Finding the share of Zn replaced by Mg that gives ZnS (wurtzite) its wanted band gap

This search targets a band gap of 3.500 eV, within 0.060 eV, for ZnS (wurtzite). The variable is the share of Zn replaced by Mg, and PBE calculations in Quantum ESPRESSO supply each value. Before these calculations, the crystal structures had been relaxed with PBEsol. Only the settings 0, 16.7, 50, 83.3 and 100 % enter the calculations, so the answer must come from among them.

The search starts at 16.7 %, where the result is 2.432 eV. The value lies below the target. One run alone does not reveal the direction, so we try 83.3 % next and obtain 3.248 eV. Still short of the target after a step in the right direction, the search proceeds to 100 % and finds 3.475 eV. The value now falls within the tolerance, which ends the search after three runs.

For reference, the table below gives the full sequence of runs described so far.

| share replaced (%) | band gap (eV) |
|---|---|
| 16.7 | 2.432 |
| 83.3 | 3.248 |
| 100 | 3.475 |